Matching a desired minimum direct gap within a set of crystals that contain sulfur

Which of 12 crystals that contain sulfur reaches a minimum direct gap of 5.008 eV, within 0.200 eV? To answer this, I computed the minimum direct gap of one candidate at a time with TASK in VASP. The structures used here had been relaxed with r2SCAN in advance.

The following table lists the mean atomic mass, already known for every candidate.

\begin{tabular}{lrr}
\hline
candidate & structure & mean atomic mass (u) \\
\hline
ZrSnS4 & I-4 & 56.36 \\
MgZn2Se2S & P3m1 & 57.51 \\
SiS2 & P3\_221 & 30.74 \\
Zn3HgS4 & P3m1 & 65.62 \\
AlHgSbS & R3m & 95.35 \\
AlAgS2 & I-42d & 49.74 \\
CuCSN & P6\_3mc & 30.41 \\
NaAlS2 & I-42d & 28.52 \\
Na3AsS4 & I-42m & 34.02 \\
Ag3AsS4 & I-42m & 65.85 \\
ZnAg2SnS4 & Ama2 & 66.01 \\
CdS & zinc blende & 72.23 \\
\hline
\end{tabular}

Among crystals that contain sulfur, a higher mean atomic mass has in earlier calculations mostly gone together with a smaller minimum direct gap, and I relied on this to choose the next candidate.

I started the search with NaAlS2, whose minimum direct gap came out as 5.785 eV. Since the result is above the target, the next candidate was Na3AsS4, with a higher mean atomic mass of 34.02 u. This gave 3.357 eV. A linear estimate from the last two results places the target near a mean atomic mass of 30.28 u. The nearest remaining candidate is CuCSN, with 30.41 u, which gave 3.398 eV. The search did not yield a crystal with the target value of 5.008 eV. From the trend in my results and the rule I followed, the mean atomic mass of such a crystal should lie between 28.52 u and 30.41 u, but no candidate that I have not yet computed falls there. The closest was NaAlS2, with 5.785 eV.